Of 10 crystals of three elements, I want the one whose formation energy is -0.420 eV/atom, within 0.060 eV/atom. Calculations with r2SCAN in the unnamed plane-wave code are done for one candidate at a time. The following table gives the known mean atomic mass for every candidate.

| candidate | mean atomic mass (u) |
|---|---|
| WTeO6 (Pmma) | 51 |
| ZrZnNi4 (F-43m) | 65 |
| AgAu2Pt (P-6m2) | 174 |
| Sc2PC2 (I4/mmm) | 29 |
| HfTiN2 (R3m) | 64 |
| GdGaO3 (R3c) | 55 |
| Rb3Ag3Bi2 (P-6m2) | 125 |
| In6BiSb5 (P-4m2) | 126 |
| TiNbAl2 (I-4m2) | 49 |
| WSiGe (C2/m) | 95 |

For crystals of three elements, earlier results suggest that a higher mean atomic mass mostly goes with a higher formation energy, and the choice of candidates follows this.

1. First candidate: In6BiSb5, with a formation energy of -0.215 eV/atom.
2. The result is above the target. I turn to a crystal with a lower mean atomic mass, Rb3Ag3Bi2 (125 u), which gives 0.063 eV/atom.
3. Against the tendency, Rb3Ag3Bi2 moved the value away from the target. Mean atomic mass is clearly not all that counts. I continue. Since the value is too high, a lower mean atomic mass is needed. WSiGe has 95 u and gives -0.076 eV/atom.
4. Above target. The next choice is ZrZnNi4, with a lower mean atomic mass of 65 u, giving -0.401 eV/atom.

The search is complete after four runs, since this crystal is the one that was looked for.